This search looks for the strain along [100] under uniaxial stress giving SiGeO4 (P2_1/c) a volume per atom of 8.592 Å³, with a tolerance of 0.004 Å³. Each run is a PET-OMAD-S calculation in UPET. Only -1, -0.5, 0, +0.5 and +1 % are on offer as run settings.

At 0 % the calculation returns 8.610 Å³. −1 % was chosen next because stretching a crystal usually gives it more volume and the last value was too high. It comes out at 8.569 Å³. On a straight line through the last two results, the target would lie at about −0.44 %. The nearest setting to hand is −0.5 %. It gives 8.590 Å³. This meets the target of 8.592 Å³ to within the tolerance, and the search ends.

All runs so far, in the order they were made:

| strain (%) | volume per atom (Å³) |
|---|---|
| 0 | 8.610 |
| −1 | 8.569 |
| −0.5 | 8.590 |